For SiGeSnN4 (Pm), we seek the biaxial strain in the (100) plane at which the volume per atom equals 12.16 Å³ within 0.03 Å³, using PBEsol calculations in VASP. For reference, the available settings are -4.5, -3, -1.5 and 0 %, and no others.

A first run is made at -1.5 %. The result is 12.40 Å³.

The current value is too high. From physics, stretching a crystal usually gives it more volume, so the search steps to -3 %. This gives 12.18 Å³. This lies within the tolerance, so the search ends after two runs.